A target electronic permittivity among crystals that contain selenium

One at a time, 10 crystals that contain selenium are calculated with PBEsol in VASP 6.6.1 until one gives an electronic permittivity of 4.228 within 0.100.

As a starting point, the table below gives the band gap of each candidate from earlier calculations.

```
candidate       structure  band gap (eV)
MgPbSeS              P3m1          0.978
Mg2Zn2CdSe5         I-4m2          1.359
MgCdSeS              Pmm2          1.579
K2Se         antifluorite          2.103
Be4Se3O             P-43m          1.438
Mg2ZnCdSe4             Pm          1.331
VCu3SeS3              R3m          0.956
CsKSe        half-Heusler          1.834
Mg2TeSe                Cm          1.988
Mg6SeS5             P-62m          3.147
```

Within crystals that contain selenium, previous results link a larger band gap mostly to a lower electronic permittivity. The next candidate is chosen with this in mind.

Starting with MgCdSeS yields 5.502. Next is K2Se, whose band gap of 2.103 eV is larger. Its result is 3.360. Following a straight line through the last two results points to a band gap of roughly 1.891 eV. The nearest candidate, CsKSe with 1.834 eV, gives 3.530. The search concluded without a match. Based on the results obtained and the rule guiding the selection, the desired crystal should have a band gap between 1.579 eV and 1.834 eV, yet none of the remaining untried candidates falls within this range. The closest computed value, 3.530, was found for CsKSe.